Using LDA in CP2K, we looked for the thickness of a film with (11-20) faces at which the minimum direct gap of Al2PN (P3m1) comes to 2.68 eV, allowing a deviation of 0.08 eV. Each structure was first relaxed with PBEsol, and these calculations started from the result. The available runs are restricted to 3.5, 5.2, 6.9 and 8.6 Å, and intermediate settings were not computed.

The search began at 5.2 Å, where the value is 1.54 eV. The value is below the target, but a single run gives no direction, so we tried 8.6 Å next and obtained 1.04 eV. Moving the wrong way, the result called for a run on the other side, at 3.5 Å, which yields 2.64 eV. This lies within the tolerance around the target of 2.68 eV, so the search ends after three runs.